## Tuning the mean nearest-neighbour distance of AlGaO3 (Cm) by strain along [001] under uniaxial stress

This search finds the strain along [001] under uniaxial stress that brings the mean nearest-neighbour distance of AlGaO3 (Cm) to 1.823 Å, with a tolerance of 0.001 Å. All runs were done with PBEsol in VASP 6.6.1. Keep in mind that the calculations are available at -1.5, 0, +1.5 and +3 % and at no other settings.

Run 1 is at +1.5 % and yields 1.831 Å.

The current value is too high, and stretching a crystal usually moves its atoms apart. This points to 0 % as the next setting. The run gives 1.827 Å.

A linear estimate from the last two runs puts the target near -1.5 %. We run at -1.5 %, the closest available setting, and get 1.822 Å.

That result is close enough to the target, and the search ends.